The aim of this search is to identify, among 12 crystals of space group P2/m, one whose density equals 11.247 g/cm³ to within 0.300 g/cm³. Each candidate was calculated individually with VASP at the PBEsol level. The mean atomic mass of each candidate is already known and is listed below.

| candidate | mean atomic mass (u) |
|---|---|
| HfCrMo2 | 105.60 |
| MnFe2Co | 56.39 |
| Sr2ZrHfP4 | 71.11 |
| Cu2PdPtO4 | 61.57 |
| GaCd2AgO4 | 58.30 |
| ScAlN2 | 24.99 |
| LiZnGa2 | 52.94 |
| NiSbTe4 | 115.14 |
| BiVO4 | 53.99 |
| NaCu7O4 | 44.32 |
| Fe2NiIr | 90.65 |
| NaScZn4P4 | 45.34 |

Among crystals of space group P2/m, a higher mean atomic mass has in earlier results mostly gone with a higher density. The selection of candidates was guided accordingly.

The first candidate is LiZnGa2, for which the density comes out at 5.736 g/cm³. This is too low, so a crystal with a higher mean atomic mass was chosen next: HfCrMo2, with a mean atomic mass of 105.60 u. It gives 11.367 g/cm³. The calculation for HfCrMo2 yields 11.367 g/cm³, satisfying the target. This concluded the search after two runs.